Matching a desired elastic constant C12 among crystals that contain chlorine

One of 9 crystals that contain chlorine is wanted with an elastic constant C12 of 29.6 GPa, within 1.0 GPa. Candidates are calculated one at a time with PBE+D3, using CP2K. Previous calculations supply the starting point here, namely the volume per atom of each candidate:

```
candidate	volume per atom (Å³)
LiAgBrCl (P4/mmm)	21.26
KCl (rock salt)	32.57
AgCl (rock salt)	21.31
Li2CdCl4 (spinel)	21.59
NaCl (rock salt)	22.92
SnPbCl6 (R3)	30.13
RbCl (rock salt)	38.39
CsRbCl2 (R-3m)	41.92
LiCl (rock salt)	16.52
```

The choice is guided by a trend seen in earlier results for crystals that contain chlorine: those with a larger volume per atom mostly have a lower elastic constant C12.

To start with, NaCl is calculated and gives 10.4 GPa. The value lies below the target. A smaller volume per atom is needed, and LiAgBrCl, with 21.26 Å³, gives 29.6 GPa. That is within the tolerance, so this crystal is the one the search was looking for, found after two runs.